Calculations with r2SCAN+rVV10 in the unnamed code were used to determine at which biaxial strain in the plane normal to [001] the pressure of MoS2 (2H-MoS2 type) comes to 10.35 GPa, within 0.70 GPa. Runs are available at -4.47, -3.15, -0.24 and +2 % and at no other settings, which means the setting in question can only be one of these.

The first run, at −3.15 %, gives 6.76 GPa.
It is known that stretching a crystal lowers the pressure in it. With the current value too low, this pointed the search toward −4.47 %, and the run there gave 10.06 GPa.
The result is within the tolerance of the target, which concludes the search.